Here we search for the pressure at which the minimum direct gap of Rb6BiAs (P4/mmm) equals 0.745 eV to within 0.030 eV, using PBE in VASP 6.6.1. Calculations are only available at the following settings: 1.5, 3, 4.5 and 6 GPa.

At 6 GPa, the first run gives 0.917 eV.

A first run at the outermost setting gave a value that was too high. The only way to go from there is toward the other end, so we tried 3 GPa next and got 0.537 eV.

From a straight line through the two latest points, the target should lie near 4.6 GPa. At 4.5 GPa, the nearest available setting, we get 0.736 eV.

That is inside the tolerance for a target of 0.745 eV, so we stop after three runs.